**A search over the strain along [1-100] under uniaxial stress for the mean nearest-neighbour distance of AlN (wurtzite)**

The aim of this search is to find the strain along [1-100] under uniaxial stress at which the mean nearest-neighbour distance of AlN (wurtzite) reaches 1.874 Å, within 0.001 Å. The question is answered with PBEsol calculations in VASP 6.6.1. The calculations are possible at the settings -3, -1.5, 0, +1.5 and +3 % and at no others.

The first calculation, at 0 %, gives 1.891 Å. So far the value is too high. Since stretching a crystal usually moves its atoms apart, the next setting should lie on the side that corrects this, and -3 % was chosen. It gave 1.874 Å. The value now agrees with the target of 1.874 Å within the tolerance, and the search is complete after two runs.